**Adjusting share of Sn replaced by Ge to reach a chosen lattice parameter a in BaSn3 (P6_3/mmc)**

This workflow looks for the share of Sn replaced by Ge that brings the lattice parameter a of BaSn3 (P6_3/mmc) to 7.15 Å, allowing a deviation of 0.02 Å, and answers the question with LDA calculations in the unnamed plane-wave code. Calculations are limited to a fixed set of settings, namely 0, 16.7, 66.7 and 83.3 %.

The initial run is made at 83.3 % and returns 6.75 Å.

With the starting setting at the edge of what is available and its result below the target, the search can only proceed in one direction. It moves to 16.7 %, where the calculation returns 7.06 Å.

The direction of the last step was right but its size was too small, so 0 % is tried next and gives 7.14 Å.

Since the result falls inside the tolerance, the search is complete after three runs.